Calculations with PBEsol in GPAW 26.7.0 are used to establish the biaxial strain in the (0001) plane that gives V2CO (R-3m) a density of 6.020 g/cm³, to within 0.010 g/cm³. Only the settings -1, 0, +1 and +2 % can be used for runs.

A first calculation is made at 0 %, with the result 5.945 g/cm³.

A value that is too low has been obtained up to this point. Given that stretching a crystal usually lowers its density, the next run is made at -1 %. The result is 6.018 g/cm³.

Agreement with the target within the tolerance is reached, and the search is closed, two runs having been made.